# Worked example: tuning the lattice parameter c of Ga3Sb2P (P3m1) through the pressure

Using VASP 6.6.1 and PBE+rVV10L, we search for the pressure at which Ga3Sb2P (P3m1) reaches a lattice parameter c of 20.3566 Å within 0.0200 Å. Calculations are available only at the following settings: 0, 1.5, 3 and 4.5 GPa.

A first calculation at 0 GPa returns 20.8004 Å. So far the result is too high. We know that pressure usually shortens the lattice parameters. Following that, the next run uses 3 GPa and yields 20.4914 Å. A straight line through the last two runs reaches the target at about 4.3 GPa. The nearest available setting is 4.5 GPa, which gives 20.3618 Å. Here the result meets the target within the tolerance, and the search is complete after three runs.